# Reaching a target volume per atom in SrEuTi2O6 (Fm-3m) by adjusting the pressure

We seek the pressure at which SrEuTi2O6 (Fm-3m) has a volume per atom of 11.108 Å³, to within 0.030 Å³. The answer comes from PBEsol calculations run in VASP. Runs can be carried out at 0, 3, 6, 9 and 12 GPa, and at no other setting.

At 0 GPa, the first calculation gives 11.744 Å³. Because pressure lowers the volume per atom, the search can respond to a value that is too high in a definite way. It continues with 6 GPa. That run gives 11.401 Å³. Drawing a straight line through the two latest points places the target near 11.1 GPa. The run is made at 12 GPa, the nearest available setting, and gives 11.104 Å³. The target of 11.108 Å³ is thus met within the tolerance. The search ends after three runs.